The question here is which of 9 crystals with the cubic perovskite structure has a bulk modulus of 28 GPa, within 3 GPa. The bulk modulus is calculated for one candidate at a time with r2SCAN in VASP 6.6.1.

For each candidate, the formation energy is already known from earlier calculations and is given in the following table.

```
candidate,formation energy (eV/atom)
CsCdI3,-1.27
CsCdF3,-2.73
RbPbBr3,-1.53
MgAgF3,-2.79
CsCdBr3,-1.58
NiHgF3,-1.68
CsCdCl3,-1.77
BaCrO3,-2.58
CsSnCl3,-1.61
```

Earlier results for crystals with the cubic perovskite structure show that those with a higher formation energy mostly have a lower bulk modulus. This guides the choice among the candidates.

1. First, CsCdCl3 is calculated, giving a bulk modulus of 36 GPa.
2. To bring the value down, the next candidate is NiHgF3, whose formation energy is higher at -1.68 eV/atom. The result is 100 GPa.
3. Against the rule of thumb, NiHgF3 lands further from the target, which shows that formation energy alone does not decide the outcome. The search goes on. Next comes RbPbBr3, chosen for its higher formation energy of -1.53 eV/atom because the last result was too high, and it yields 22 GPa.
4. From a straight line through the last two points, a formation energy of about -1.54 eV/atom should meet the target. The nearest candidate left is CsCdBr3, at -1.58 eV/atom, giving 30 GPa.

Here the tolerance is met, and this crystal is the one that was looked for.